The question addressed is which of 9 crystals of space group I-4 has an effective hole mass of 4.5 mₑ, within 0.1 mₑ. The effective hole mass is calculated one candidate at a time with optB88-vdW in VASP. Prior to these calculations, all structures were relaxed with r2SCAN.

The following table lists the minimum direct gap of the candidates, taken from earlier calculations.

```
candidate  minimum direct gap (eV)
AlAgSnTe4                     0.79
AlPO4                         5.73
CuAg2PS4                      1.21
LiH2N                         3.61
Na2CuPS4                      2.26
Li2GaInS4                     2.53
Na2GaInS4                     2.23
Li2CuPS4                      2.14
K2GaInS4                      2.16
```

Earlier results for crystals of space group I-4 show that those with a larger minimum direct gap mostly have a larger effective hole mass. This trend is used to guide the choice of candidates.

A first calculation was made for Li2CuPS4, giving 1.3 mₑ.

Since the result was too low, AlPO4 was chosen next for its larger minimum direct gap of 5.73 eV. A value of 4.5 mₑ was obtained.

The target of 4.5 mₑ is met by this crystal, so the search is ended here.